Finding the strain along [0001] under uniaxial stress that gives Ag2BiPO6 (R3) the uniaxial stress we want

For Ag2BiPO6 (R3), we look for the strain along [0001] under uniaxial stress that brings the uniaxial stress to 0.378 GPa, within 0.060 GPa. Each run uses LDA in Quantum ESPRESSO 7.5. Here the calculations cover -2.4, -1.2, +1.2 and +2.4 % and no other settings.

We begin with −1.2 %, which gives −0.208 GPa.

Right now we are too low. Here the physics helps: more stretching needs more tensile stress. That points us to +2.4 %, which gives 0.775 GPa.

A straight line through the last two runs hits the target at about +0.9 %. The nearest setting we can use is +1.2 %, and it gives 0.337 GPa.

That is within the tolerance, so we stop here after three runs.